This brief searches 14 crystals of four elements for a transverse speed of sound of 4.0 km/s within 0.1 km/s. Candidates are calculated one by one with PBEsol in the unnamed code.

Earlier calculations supply the volume per atom for the candidates, tabulated here.

```
candidate            volume per atom (Å³)
MgZn2CdTe4 (Pm)                     30.75
Hf2AlPt2Sb (I-42d)                  20.19
Ti6Co2NiW3 (Cmmm)                   14.22
HfTiCN (P4mm)                       10.84
Al3BAsP3 (Pmm2)                     18.58
ZrHfTi2N2 (Cmmm)                    13.70
MgHfTiO5 (Amm2)                     12.26
ZrTiCo2P2 (P-4m2)                   14.03
Al5RhWMo (P4/mmm)                   14.72
TaNbMoP3 (P3m1)                     15.04
Ga4GeSb2Te (I-42m)                  27.41
SrCaZn4P4 (C2/m)                    19.21
Sn3PbSe2S2 (P4/mmm)                 25.53
Si3Ge2PbC6 (P31m)                   11.95
```

Earlier results suggest that, within crystals of four elements, the transverse speed of sound is mostly lower where the volume per atom is larger. This informs the next choice. First comes Ti6Co2NiW3. Its transverse speed of sound is 2.6 km/s. The last result is too low, so a crystal with a smaller volume per atom comes next: HfTiCN, at 10.84 Å³. It gives 4.5 km/s. A linear estimate from the last two results places the target near a volume per atom of 11.73 Å³. The closest remaining candidate is Si3Ge2PbC6, at 11.95 Å³, which gives 4.9 km/s. The rule of thumb fails for Si3Ge2PbC6, whose result lies further from the target. The volume per atom is not the only factor. The search goes on. As the value is above the target, ZrTiCo2P2 is chosen next for its larger volume per atom of 14.03 Å³. It yields 4.0 km/s. That matches the target of 4.0 km/s within the tolerance, so this is the crystal looked for, found after four runs.